Among 11 crystals of space group P-4m2, we look for one whose maximum atomic spin moment comes to 1.973 μB, allowing 0.100 μB either way. We calculate the maximum atomic spin moment with PBEsol in VASP 6.6.1, one crystal at a time.

The following table gives one value per candidate: its mean nearest-neighbour distance, as found in earlier calculations.

```
candidate    mean nearest-neighbour distance (Å)
FeCo3Ni3Pt                                 2.473
TiNbAl3Co3                                 2.606
TiFeNi3Pd3                                 2.564
KCrCuN2                                    2.126
TiWO4                                      1.992
Mn3Co3Sn2                                  2.634
Gd2AuAs4                                   2.727
Sc2MnFeSi2                                 2.489
Al2CuPtRu2                                 2.465
La3Mn3Al2C2                                2.335
Fe2Co3Pt3                                  2.567
```

When we choose among the candidates, a pattern from earlier results helps. In crystals of space group P-4m2, those with a larger mean nearest-neighbour distance mostly also have a larger maximum atomic spin moment.

First we take FeCo3Ni3Pt, for which the maximum atomic spin moment is 2.666 μB.

To bring the value down, a crystal with a smaller mean nearest-neighbour distance is needed. La3Mn3Al2C2, with a mean nearest-neighbour distance of 2.335 Å, gives 3.263 μB.

The result for La3Mn3Al2C2 does not follow the rule of thumb and moves away from the target. So we should not rely on the mean nearest-neighbour distance alone. The search continues. Since the value exceeds the target, the next candidate should have a smaller mean nearest-neighbour distance. The calculation for KCrCuN2, whose mean nearest-neighbour distance is 2.126 Å, gives 1.944 μB.

Because this result is within the tolerance, this crystal is the one we were looking for.